### Finding the share of Ga replaced by Al that gives Ga3InSb2AsP (Cm) a chosen mean nearest-neighbour distance

At which share of Ga replaced by Al does the mean nearest-neighbour distance of Ga3InSb2AsP (Cm) reach 2.5122 Å, to within 0.0008 Å? We answer this with SevenNet-l3i5 calculations in SevenNet 0.13.0. Runs are possible only at the following settings: 0, 33.3, 66.7 and 100 %.

At 33.3 %, the first result is 2.5154 Å. The result lies too high. A single run shows no direction, so we add one at 66.7 %, giving 2.5272 Å. That moved away from the target. We go to the other side instead, to 0 %, and get 2.5123 Å. This result is close enough to 2.5122 Å, so we stop here.